Locating the wanted net spin moment per atom among crystals that contain chromium

Task: find which of 10 crystals that contain chromium has a net spin moment per atom of 0.75 μB, within 0.03 μB. The net spin moment per atom is calculated for one candidate at a time with PBEsol in Quantum ESPRESSO. Each candidate's volume per atom, as obtained in earlier calculations, is given here.

\begin{tabular}{lrr}
\hline
candidate & structure & volume per atom (Å³) \\
\hline
TiCrO4 & Cmmm & 9.88 \\
KCrS2 & R-3m & 19.59 \\
CrGe & P2\_13 & 12.99 \\
CrAuO2 & C2/m & 11.57 \\
Li2CrSe2 & P-4m2 & 20.40 \\
TaCrO4 & Cmmm & 10.70 \\
MgCr4CdSe8 & F-43m & 21.55 \\
Mn8Cr & I4/mmm & 10.56 \\
CrPb2 & P6\_222 & 24.54 \\
CrFeTeSe & P3m1 & 17.11 \\
\hline
\end{tabular}

The choice is guided by earlier results for crystals that contain chromium: a larger volume per atom there mostly comes with a larger net spin moment per atom. The first candidate is CrAuO2, with a net spin moment per atom of 0.00 μB. Too low. A candidate with a larger volume per atom is next, MgCr4CdSe8 (21.55 Å³), which gives 0.86 μB. Linear estimate: volume per atom of about 20.27 Å³. Nearest remaining candidate: Li2CrSe2 (20.40 Å³), giving 0.80 μB. A straight line through the last two results puts the target at a volume per atom of about 19.44 Å³. Of the remaining candidates, KCrS2 comes nearest (19.59 Å³) and gives 0.75 μB. The crystal therefore meets the target 0.75 μB, which completes the search.